The aim is to find the pressure at which AlRu (CsCl type) has a volume per atom of 13.148 Å³, within 0.030 Å³. The runs were made with r2SCAN in GPAW 26.7.0. Calculations can be run only at the settings 0, 3, 6 and 12 GPa, so the answer has to be taken from among these values.

The search starts at 0 GPa, with a result of 13.334 Å³. Here the value is too high, and pressure lowers the volume per atom. This points to 6 GPa as the next setting, which yields 12.996 Å³. A linear estimate from the last two results places the target near 3.3 GPa, so the next run is at 3 GPa, the closest setting. It gives 13.159 Å³. This is within the tolerance of the target, so the search ends after three runs.